**Biaxial strain in the (001) plane needed for La3Re2O10 (C2/m) to reach a target density**

The task was to find the biaxial strain in the (001) plane at which the density of La3Re2O10 (C2/m) reached 7.82 g/cm³, within 0.01 g/cm³. This was determined with PBE calculations in VASP 6.6.1. Runs were possible only at -2.25, -1.5, -0.75 and 0 %.

The first run, at 0 %, gave 7.69 g/cm³. It was known that stretching a crystal usually lowers its density. As the current value was too low, the search moved to -0.75 %, which gave 7.73 g/cm³. A straight line through the last two runs reached the target at about -2.44 %. The nearest available setting was -2.25 %, which gave 7.81 g/cm³. The result met the target of 7.82 g/cm³ within the tolerance, so no further runs were made.